Goal: an effective electron mass of 0.35 mₑ (within 0.01 mₑ) for MoS2 (single layer), to be reached by adjusting the biaxial strain in its plane. All runs used LDA in FLEUR. Runs were possible only at 0, +1.5, +3 and +4.5 %.

Run 1 was made at 0 % and gave 0.45 mₑ.

The result of the first run, made at an end of the range of settings, was too high. That left only the settings on one side. +1.5 % was tried next and gave 0.41 mₑ.

Since the last step had not gone far enough, the next run went further, to +4.5 %, and gave 0.35 mₑ.

That met the target within the tolerance. The search was closed after three runs.

Runs, in the order made:

\begin{tabular}{lr}
\hline
strain (\%) & electron mass (mₑ) \\
\hline
0 & 0.45 \\
1.5 & 0.41 \\
4.5 & 0.35 \\
\hline
\end{tabular}